Matching a target band gap within a set of crystals that contain phosphorus

Which of 11 crystals that contain phosphorus has a band gap of 2.889 eV, within 0.040 eV? We calculate the band gap with B3LYP in Quantum ESPRESSO 7.5, one candidate after another. The calculations start from crystal structures relaxed with PBEsol. We start from the known mean atomic mass of the candidates, listed below.

| candidate | mean atomic mass (u) |
|---|---|
| LiMgP (half-Heusler) | 21 |
| Rb2K2ZnP2 (R3m) | 54 |
| LiZnP (half-Heusler) | 34 |
| LiCdP (half-Heusler) | 50 |
| B4PN3 (P-43m) | 15 |
| Li8PH2N (I-4) | 9 |
| B2PN (R3m) | 17 |
| Rb4ZnP2 (R-3m) | 67 |
| BP (zinc blende) | 21 |
| K4ZnP2 (R-3m) | 41 |
| CdHgPBr (Pmm2) | 106 |

The choice follows a trend from earlier results for crystals that contain phosphorus: where the mean atomic mass is higher, the band gap is mostly smaller.

We begin with B2PN, which gives 1.822 eV. We continue with Li8PH2N, whose mean atomic mass is lower at 9 u, because the last result is too low. This yields 2.926 eV. The value lies within the tolerance, so this is the crystal in question and no further candidates need checking.